This search seeks the share of Pb replaced by Ba for which PbF2 (fluorite) has a density of 7.147 g/cm³, with a tolerance of 0.100 g/cm³. Each run is a PET-OMAD-S calculation performed in UPET 0.3.1. Within this study, a crystal can be evaluated at 0, 25, 50, 75 and 100 % only.

A first calculation is made at 50 % and returns 6.386 g/cm³.

As the result falls short of the target and its dependence on the setting is not yet known, a second point is taken at 25 %, which gives 7.122 g/cm³. The result lies within the tolerance, so the search is concluded.